### Setting the lattice parameter a of NbVC (P3m1) by variation of share of Nb replaced by W

Target: lattice parameter a of NbVC (P3m1) equal to 2.9603 Å, within 0.0020 Å. The share of Nb replaced by W needed is found from PBEsol calculations in SIESTA. The available settings are limited to 0, 33.3, 66.7 and 100 %.

A first run at 0 % gives 3.0062 Å.

33.3 % was chosen next, because the first run, made at one end of the range, had given a value that was too high and left settings on only one side. It gave 2.9912 Å.

The value moved toward the target without reaching it. At 66.7 %, further along, 2.9767 Å is obtained.

The last step went the right way but not far enough, so 100 % is tried next. It gives 2.9617 Å.

This falls within the tolerance, so no further settings were tried.

The runs described above are tabulated below in order of execution.

| share replaced (%) | a (Å) |
|---|---|
| 0 | 3.0062 |
| 33.3 | 2.9912 |
| 66.7 | 2.9767 |
| 100 | 2.9617 |